### Finding the biaxial strain in the (11-20) plane at which MnFe3 (R-3m) reaches a target in-plane stress

The aim is the biaxial strain in the (11-20) plane that brings the in-plane stress of MnFe3 (R-3m) to 2.309 GPa, within 0.500 GPa. Calculations with PBEsol in GPAW 26.7.0 answer this. Computations were restricted to -1, -0.5, +0.5 and +1 %.

The calculation at -1 % comes first and gives -4.948 GPa.

The current value is too low, and more stretching needs more tensile stress. Accordingly, -0.5 % is tried next and yields -2.388 GPa.

A linear estimate from the last two runs puts the target at about +0.42 %. The nearest setting available is +0.5 %, which gives 2.230 GPa.

This is within tolerance: +0.5 % gives 2.230 GPa, found in three runs.